# Selecting by minimum direct gap among crystals that contain oxygen

I sought, among 15 crystals that contain oxygen, a crystal with a minimum direct gap of 5.27 eV within 0.10 eV. The minimum direct gap was computed with HSE06@PBE in GPAW, one candidate at a time. The crystal structures used here had previously been relaxed with r2SCAN. For each candidate the mean atomic mass is already known. It is listed in the following table.

| candidate | mean atomic mass (u) |
|---|---|
| CdWPb2O6 (Imm2) | 81 |
| Sr2MgGe2O7 (P-42_1m) | 38 |
| SnO2 (Fddd) | 50 |
| MgZnSiO4 (Imma) | 26 |
| ZnCdSiGeO6 (R3) | 37 |
| Sr2OF2 (Cmmm) | 46 |
| AlIn3O6 (R3) | 47 |
| Mg2SiO4 (Pbam) | 20 |
| BaHfSO2 (P4/mmm) | 76 |
| Y2O3 (Pbcn) | 45 |
| TaHO2 (P4/mmm) | 53 |
| Cs2O (R-3m) | 94 |
| PbZrO3 (Cmcm) | 69 |
| RbBrO3 (R3m) | 43 |
| MgZn3Cd4O8 (Pm) | 50 |

My choice is guided by earlier results for crystals that contain oxygen, in which those with a higher mean atomic mass mostly show a smaller minimum direct gap.

A first calculation, for Cs2O, gives 2.88 eV. Since the value falls short of the target, the next candidate should have a lower mean atomic mass. I chose TaHO2 (53 u) and obtained 2.79 eV. Against the tendency I had assumed, TaHO2 moves the value away from the target. This shows that the mean atomic mass does not determine everything. The search continues. As the value is too low, I went on to Mg2SiO4, whose mean atomic mass of 20 u is lower. The calculation gives 6.58 eV. The straight line through the previous two points meets the target at a mean atomic mass near 31 u. I chose MgZnSiO4, at 26 u, as the nearest remaining candidate and found 5.21 eV. This crystal is the one sought, and four runs were enough to find it.